Which of 11 point defects in crystals that contain germanium has a maximum gap near the Fermi level of 2.151 eV, within 0.080 eV? We calculate the maximum gap near the Fermi level for one candidate at a time, with r2SCAN in VASP. Earlier calculations give the following distance to the site's neighbours for the candidates:

```
candidate  crystal structure                      defect  mean distance to neighbours (Å)
SiGe5N8                  I-4  In-doped, cell of 28 atoms                            2.088
SiGe                    R-3m   P-doped, cell of 32 atoms                            2.409
Cu2HgGeS4              I-42m  Ag-doped, cell of 32 atoms                            2.515
Si6GeC5                 P31m   P-doped, cell of 36 atoms                            2.030
SiGe9                  I-4m2   P-doped, cell of 30 atoms                            2.418
Ge2SiN4               P2_1/m                     6.25% O                            1.903
ZrHfGe2O8                I-4                      25% Ga                            1.859
SiGeN2O                   Cm  Sb-doped, cell of 35 atoms                            2.043
GeC                     P3m1  Al-doped, cell of 30 atoms                            2.001
Ca3GeS                  Pnma                       25% N                            2.472
GeSiC2                 P-4m2   N-doped, cell of 32 atoms                            1.935
```

In earlier results for point defects in crystals that contain germanium, the maximum gap near the Fermi level is mostly smaller where the distance to the site's neighbours is larger. This is used to pick candidates. Starting with ZrHfGe2O8 with 25% Ga, we obtain a maximum gap near the Fermi level of 4.559 eV. Too high. We move to a larger distance to the site's neighbours and take P-doped SiGe9 (2.418 Å), which gives 0.505 eV. Below target. The next candidate, In-doped SiGe5N8, has a smaller distance to the site's neighbours of 2.088 Å and gives 1.751 eV. A straight line through the last two results puts the target at a distance to the site's neighbours of about 1.982 Å. Of the remaining candidates, Al-doped GeC comes nearest (2.001 Å) and gives 2.102 eV. The target of 2.151 eV is met, and the search ends with this crystal.